Goal: find, among 13 crystals that contain nitrogen, a crystal whose minimum direct gap is 0.566 eV within 0.100 eV. Calculations use r2SCAN in the unnamed code, one candidate at a time. Before these calculations, all crystal structures had been relaxed with PBEsol.

Already available for every candidate is the mean atomic mass, listed here.

\begin{tabular}{lrr}
\hline
candidate & structure & mean atomic mass (u) \\
\hline
Si3Ge3N8 & P-6 & 29.59 \\
ScGaIn2N4 & R-3m & 50.04 \\
Sc3InN4 & C2/m & 38.21 \\
Ga3InN4 & Cm & 47.50 \\
YSc5N6 & C2/m & 33.14 \\
Si3Ge3N8 & Pm & 29.59 \\
Sn3N4 & I-43d & 58.88 \\
Sc2AlN3 & P-3m1 & 26.49 \\
Au4N3Cl3 & C2 & 93.63 \\
Sc4AlInN6 & Pm & 33.81 \\
Sc3GaN4 & C2/m & 32.58 \\
HfSn2N4 & Pm & 67.42 \\
Ca2NCl & R-3m & 32.40 \\
\hline
\end{tabular}

Previous data on crystals that contain nitrogen link a higher mean atomic mass to a smaller minimum direct gap in most cases, and that steers which candidate comes next.

The search starts with Sc4AlInN6, whose minimum direct gap comes out at 1.288 eV. With the value too high, Ga3InN4 comes next for its higher mean atomic mass of 47.50 u, and it gives 1.411 eV. Ga3InN4 moves the value away from the target, contrary to the rule of thumb. The mean atomic mass alone does not decide the outcome, so the search continues. With the value too high, Sn3N4 comes next for its higher mean atomic mass of 58.88 u, and it gives 0.629 eV. Found it. This crystal meets the tolerance after three runs.